## Finding the share of Se replaced by S that gives CrGe2Se3 (Immm) a chosen lattice parameter b

We want the lattice parameter b of CrGe2Se3 (Immm) to come to 5.3798 Å, give or take 0.0100 Å, by changing the share of Se replaced by S. Each run is a calculation with PET-OMat-S in UPET 0.3.1. Only the following settings are available for runs: 0, 33.3, 66.7 and 100 %.

We begin at 66.7 % and obtain 5.4098 Å.

Too high, but a single point says nothing about the slope. We therefore run at 0 %, which gives 5.5914 Å.

Wrong direction. A run at 100 %, on the other side, yields 5.3509 Å.

The available settings 66.7 % and 100 % are neighbours, and the target of 5.3798 Å lies between their results, yet neither result is within the tolerance. The closest of the two is 100 %, with 5.3509 Å. A straight line between the two results reaches the target at about 84 %.